I used PBEsol in Quantum ESPRESSO to find which of 8 crystals of the Cu3Au type that contain rhodium reaches a Grüneisen parameter of 2.17. The tolerance was 0.01, and each run covered one candidate.

Earlier calculations give the formation energy of each candidate. Here they are:

| candidate | formation energy (eV/atom) |
|---|---|
| Ag3Rh | 0.236 |
| TiRh3 | -0.647 |
| Au3Rh | 0.156 |
| Al3Rh | -0.492 |
| TaRh3 | -0.629 |
| HfRh3 | -0.757 |
| NbRh3 | -0.555 |
| ZrRh3 | -0.706 |

I went by a trend seen in earlier results for crystals of the Cu3Au type that contain rhodium. Those with a higher formation energy mostly have a larger Grüneisen parameter. The search began with Ag3Rh. That gives 2.33. That is too high. So the next candidate has a lower formation energy: Au3Rh, at 0.156 eV/atom. It gives 2.75. Au3Rh took the result further from the target. That shows the formation energy is only a rough guide. Since the result exceeds the target, the next candidate has a lower formation energy. This is HfRh3 (-0.757 eV/atom), which gives 2.17. So this is the crystal that meets 2.17.